For Ti2AlC (P6_3/mmc), we search for the biaxial strain in the (0001) plane that gives a volume per atom of 14.049 Å³ within 0.040 Å³. The calculations use PBEsol in the unnamed plane-wave code. Only the settings -2, -1, 0, +1 and +2 % are open to calculation.

Our first run uses +1 % and returns 13.828 Å³.

So far the result is too low, and stretching a crystal usually gives it more volume. The search therefore continues with +2 % and obtains 14.041 Å³.

The value falls within the tolerance, and the search concludes here.